Which of 9 crystals that contain bismuth has a band gap of 0.48 eV, within 0.08 eV? We calculate the band gap with RPBE+D3 in GPAW, one candidate at a time. The structures used here come from an earlier relaxation with PBE. The mean atomic mass of the candidates is already available and is listed here.

```
candidate  structure  mean atomic mass (u)
NaBiO2          C2/c                  66.0
RbTlBi2O4         C2                  96.5
Al2BiSb        P-4m2                  96.2
RbLiBi2O4         C2                  71.8
Ba2ZnBiAs       Ima2                 124.8
BaAu4Bi2        R-3m                 191.9
GaBiO4        P3_121                  57.1
GaInBi2          R3m                 150.6
AlGa2Bi3      P6_3mc                 132.2
```

When choosing among crystals that contain bismuth, it helps that a higher mean atomic mass has mostly gone with a smaller band gap in earlier results for such crystals. We let this guide the search.

We begin with GaInBi2, which gives 0.00 eV. The result is below the target. We therefore move to a lower mean atomic mass and try Ba2ZnBiAs (124.8 u), which gives 0.43 eV. With that, this crystal meets the target of 0.48 eV, and no further candidates need checking.